### Adjusting strain along [0001] under uniaxial stress to reach a target density in Re (P6_3/mmc)

Target for this search: a density of 20.865 g/cm³ for Re (P6_3/mmc), within 0.020 g/cm³, set by choosing the strain along [0001] under uniaxial stress. The runs are done with EAM in LAMMPS 22 Jul 2025. At present, the calculations can be carried out at 0, +1, +2 and +3 % only.

At 0 %, the first result is 20.963 g/cm³. So far the result is too high. It is known that stretching a crystal usually lowers its density. Following this, the search moves to +1 % and obtains 20.855 g/cm³.

Here the result falls within the tolerance around the target 20.865 g/cm³, and the search ends. Exactly 20.865 g/cm³ would correspond to about +0.91 %, interpolated between the runs.